The question here is at which biaxial strain in the (001) plane the band gap of TiSiN2O (Cc) reaches 2.44 eV, within 0.01 eV. Calculations with PBEsol in the unnamed plane-wave code are used to answer it. Only the settings -1.2, 0, +1.2 and +2.4 % were available for the runs.

Starting at 0 %, the calculation gives 2.51 eV. One run does not reveal in which direction a lower value lies, so a second run is made at +2.4 %. The result is 2.37 eV. Linear estimation from the last two runs gives about +1.2 %. Of the available settings, +1.2 % lies nearest, and it yields 2.44 eV. The tolerance is satisfied at this point, which concludes the search.